Matching a wanted minimum direct gap within crystals of space group R3 that contain oxygen

Which of 15 crystals of space group R3 that contain oxygen has a minimum direct gap of 7.849 eV, within 0.100 eV? The minimum direct gap is calculated with G0W0@PBEsol in VASP 6.6.1, one candidate at a time. These calculations start from structures relaxed beforehand with PBEsol. The table below gives the known mean atomic mass of each candidate.

| candidate | mean atomic mass (u) |
|---|---|
| AlGaO3 | 28.94 |
| AlGa2InO6 | 37.72 |
| AlGaIn2O6 | 42.23 |
| Sc2AlGaO6 | 28.26 |
| Mg2ZrTiO6 | 28.37 |
| NaLiTiMoO6 | 26.97 |
| ScGaIn2O6 | 44.03 |
| Mg2TiSiO6 | 22.06 |
| MgZn2O3 | 33.84 |
| ScAl3O6 | 22.19 |
| Mg2HfTiO6 | 37.10 |
| LaAl2GaO6 | 35.86 |
| Mg2TiGeO6 | 26.51 |
| AlIn3O6 | 46.74 |
| Al3InO6 | 29.18 |

The choice follows a trend seen in earlier results for crystals of space group R3 that contain oxygen. Those with a higher mean atomic mass mostly have a smaller minimum direct gap.

We start with ScGaIn2O6. The calculated minimum direct gap is 4.017 eV. The value falls short of the target. A lower mean atomic mass is called for. ScAl3O6 has 22.19 u and gives 7.917 eV. This is the crystal that was looked for. The search took two runs.